Among 15 crystals of space group I-4m2, I searched for one with a density of 5.45 g/cm³, within 0.20 g/cm³. The calculations used PBEsol in VASP 6.6.1, one candidate per run.

Below is the mean atomic mass of each candidate, known before the search.

\begin{tabular}{lr}
\hline
candidate & mean atomic mass (u) \\
\hline
Ti2Mo2CN & 52.28 \\
GdCoAgB2 & 69.13 \\
Nb4CN2 & 58.81 \\
MgZn4Te5 & 92.38 \\
YNbSiGeO8 & 34.21 \\
SnAs2Se4 & 83.49 \\
ScAl2N3 & 23.49 \\
TaGaCu4O8 & 45.20 \\
LaGdSi4 & 68.08 \\
Li2FeCuO4 & 24.66 \\
MnCuSb & 80.08 \\
ScAl2InN4 & 33.72 \\
GePb3C2 & 119.71 \\
In2BSbAs2 & 85.34 \\
Ga2AgAsS2 & 64.39 \\
\hline
\end{tabular}

Earlier results tell us something about crystals of space group I-4m2. When the mean atomic mass is higher, the density is mostly higher too. I relied on that. In2BSbAs2 came first. Its density is 5.78 g/cm³. The result is above the target. I moved to a crystal with a lower mean atomic mass, MnCuSb with 80.08 u. It comes out at 7.46 g/cm³. MnCuSb took the result further from the target. That shows the mean atomic mass is only a rough guide. To bring the value down, TaGaCu4O8 is calculated next, with a lower mean atomic mass of 45.20 u. It yields 6.58 g/cm³. The value is too high. Next came Li2FeCuO4, with a lower mean atomic mass of 24.66 u. That gives 4.87 g/cm³. The last two results, on a straight line, reach the target at a mean atomic mass near 31.63 u. Among the candidates left, ScAl2InN4 is nearest with 33.72 u. It comes out at 5.47 g/cm³. That settles it, after five runs in total.